### Tuning the electron affinity of SrS (rock salt) by thickness of a film with (001) faces

We searched for the thickness of a film with (001) faces that brings the electron affinity of SrS (rock salt) to 2.11 eV within 0.01 eV, calculating each setting with PBEsol in GPAW. Calculations are available only at 9, 12, 14.9 and 17.9 Å, so the answer is limited to these settings.

Starting at 12 Å, we obtain 2.19 eV. This is too high, and since one run does not show which way to go, we made a second run at 17.9 Å, which gives 2.25 eV. The value moved away from the target, and the next run was therefore at 9 Å, on the opposite side. It gives 2.11 eV. The result falls within the tolerance, so no further runs are needed. In total the search took three runs.